Which of 8 crystals that contain tin has a minimum direct gap of 1.62 eV, within 0.10 eV? To find out, the minimum direct gap is calculated for one candidate at a time with WC in FLEUR. The structures used here were not relaxed with the same method but had been relaxed beforehand with PBE.

Each candidate's mean atomic mass, known beforehand, appears in the table that follows.

\begin{tabular}{lr}
\hline
candidate & mean atomic mass (u) \\
\hline
La2BeSnO6 (R-3) & 50 \\
Cs2SnI6 (Fm-3m) & 127 \\
HfTiNi2Sn2 (Pmn2\_1) & 97 \\
SnS (Pnma) & 75 \\
SnPbTeS (R3m) & 121 \\
Sr2HfSnO6 (I4/m) & 57 \\
SnSiO4 (I4\_1/amd) & 35 \\
SiGeSn2O8 (Immm) & 39 \\
\hline
\end{tabular}

The choice of candidates is guided by what earlier results show for crystals that contain tin, namely that those with a higher mean atomic mass mostly have a smaller minimum direct gap. For the first candidate, HfTiNi2Sn2, the minimum direct gap is found to be 0.41 eV. Because the last value is too low, the next candidate should have a lower mean atomic mass. Sr2HfSnO6, at 57 u, is chosen and yields 3.79 eV. Drawing a straight line through the two latest results, we expect the target near a mean atomic mass of 83 u. The closest remaining candidate is SnS (75 u), which yields 1.04 eV. The results gathered so far, read alongside the rule that steered the search, point to a mean atomic mass somewhere between 57 u and 75 u for the crystal we are looking for. None of the remaining candidates lies in that range, so the search stops here. Of all the crystals computed, SnS came nearest, at 1.04 eV.